### Looking through crystals of space group P-4m2 for the right electronic permittivity

The search ran over 8 crystals of space group P-4m2, looking for an electronic permittivity of 18.791 within 0.500. Candidates were calculated one after another with PBEsol in VASP.

From earlier calculations we already had the minimum direct gap of each candidate, listed below.

```
candidate,minimum direct gap (eV)
ZrTiCo2P2,1.498
ZrTiCo2As2,1.367
HfTiO4,2.412
MgZnSe2,1.754
Be4Te3Se,1.734
ZrHfN2F2,3.633
MgZnS2,2.550
MgZnTe2,1.528
```

Earlier work on crystals of space group P-4m2 had shown that a larger minimum direct gap mostly meant a lower electronic permittivity, so we chose accordingly.

Our first calculation was for ZrTiCo2P2 and gave an electronic permittivity of 18.069. Since the result was below the target, we moved to a smaller minimum direct gap and took ZrTiCo2As2 (1.367 eV), which gave 18.733. That matched 18.791, which made this the crystal we had been after.